Here, 11 crystals of space group Pm-3m that contain bromine are candidates. One of them should have a lattice parameter a of 5.916 Å, within 0.040 Å. The candidates are calculated one by one with PBE, using VASP 6.6.1. Known values of mean atomic mass are given for all candidates in the following table.

```
candidate,mean atomic mass (u)
La3ScBr3,100.20
Na3LiBr4,49.44
Cu4Br3Cl,66.17
Na4BrF3,28.61
La3MnBr3,101.63
Li4Br3Cl,37.87
Na4Br3F,43.83
La3CoBr3,102.20
La3GaBr3,103.74
Ba3CaBr8,90.94
Ce3GaBr3,104.26
```

It has been found for crystals of space group Pm-3m that contain bromine that, where the mean atomic mass is higher, the lattice parameter a is mostly larger as well. This guides the search.

The first choice is Na4Br3F, with a result of 5.826 Å. The result is too low. A higher mean atomic mass is therefore sought. Na3LiBr4 is chosen (49.44 u), and it gives 5.928 Å. This crystal meets the requirement. The search is finished after two runs.